# Biaxial strain in the (001) plane and the density of TiSi2O6 (C2)

At which biaxial strain in the (001) plane does the density of TiSi2O6 (C2) come to 2.538 g/cm³, within 0.007 g/cm³? The question is addressed by calculations with PBEsol, carried out in VASP 6.6.1. Calculations are available only at -1.6, -0.8, 0, +0.8 and +1.6 %, so the question can be answered only for these settings.

Starting at −1.6 %, the calculation returns 2.582 g/cm³. Given that stretching a crystal usually lowers its density, and that the present value is too high, the setting −0.8 % follows. Its result is 2.542 g/cm³. In total two runs were needed, as this result falls within the tolerance.